Among 10 crystals of space group P-3m1, one is sought whose transverse speed of sound equals 1.8 km/s to within 0.1 km/s. Candidates are calculated in turn with r2SCAN, using the unnamed plane-wave code.

The mean atomic mass is already known for each candidate and is listed below:

| candidate | mean atomic mass (u) |
|---|---|
| Zr2BC | 51 |
| Y2O3 | 45 |
| TaNbN2 | 75 |
| SnPb2Se3 | 128 |
| AlCu2Ag | 65 |
| InAg2Au | 132 |
| K3NaSe2O8 | 30 |
| YGa2InO6 | 44 |
| BaCaLi2Bi2 | 102 |
| Mg2TaO3 | 46 |

Within crystals of space group P-3m1, earlier calculations show that a lower transverse speed of sound mostly accompanies a higher mean atomic mass. Candidates are chosen with this in mind.

TaNbN2 is calculated first and gives 4.4 km/s. Being too high, this result points to a crystal with a higher mean atomic mass. The choice falls on InAg2Au (132 u), which yields 1.1 km/s. On a linear estimate from the two most recent results, the target corresponds to a mean atomic mass near 120 u. The closest remaining candidate is SnPb2Se3, at 128 u. Its result is 2.0 km/s. The search is concluded with a negative result. According to the results so far and the rule applied, the mean atomic mass of the sought crystal ought to lie in the interval from 128 u to 132 u. Every untried candidate lies outside it. The closest value recorded is 2.0 km/s, for SnPb2Se3.